## Data on CsCdCl3 (cubic perovskite): volume per atom versus biaxial strain in the (001) plane

At which biaxial strain in the (001) plane does the volume per atom of CsCdCl3 (cubic perovskite) come to 29.68 Å³, within 0.10 Å³? The question was answered with PBE calculations carried out in ABINIT 10.8.3. Runs are available at -3, -1.5, 0, +1.5 and +3 % and at no other settings, which means the setting in question can only be one of these.

Starting at 0 %, the calculation gives 30.19 Å³. It is known that stretching a crystal usually gives it more volume. With the current value too high, this pointed the search toward -3 %, and the run there gave 29.09 Å³. Drawing a straight line through the two most recent points puts the target at roughly -1.4 %, and the run at -1.5 %, the nearest available setting, yields 29.63 Å³. The result is within the tolerance of the target, which concludes the search.